## Screening crystals of four elements for a given Young's modulus

The aim is to find, among 12 crystals of four elements, a crystal whose Young's modulus is 202.8 GPa to within 8.0 GPa. The Young's modulus was computed with SevenNet-0 in SevenNet 0.13.0, one candidate at a time. Earlier calculations give the mean nearest-neighbour distance of every candidate. These values are collected in the table below.

| candidate | structure | mean nearest-neighbour distance (Å) |
|---|---|---|
| Hf3TaW2N6 | P-6 | 2.140 |
| HfNiRuSi2 | I-4m2 | 2.448 |
| Al4GaB3Sb8 | Cm | 2.433 |
| Hf2Ti2TaN5 | R3m | 2.184 |
| HfTaNbN3 | Amm2 | 2.255 |
| LaLuCu2O4 | C2/m | 1.949 |
| ZrCoNiSi2 | I-4m2 | 2.386 |
| AlGa3In2N6 | P1 | 1.977 |
| Zn2SiSnAs4 | Ama2 | 2.445 |
| CaMnIrP2 | I-4m2 | 2.489 |
| SrCaCo8Sn4 | I422 | 2.555 |
| Cd3HgSe2S2 | P3m1 | 2.616 |

For crystals of four elements, earlier results indicate that the Young's modulus is mostly lower where the mean nearest-neighbour distance is larger. The choice of candidates follows this trend.

1. For the first candidate, Hf3TaW2N6, the calculation yields a Young's modulus of 161.1 GPa.
2. This is too low, so the next candidate should have a smaller mean nearest-neighbour distance. We chose AlGa3In2N6, with a mean nearest-neighbour distance of 1.977 Å, which gives 201.6 GPa.

The target of 202.8 GPa is met by AlGa3In2N6, with 201.6 GPa. The search needed two runs.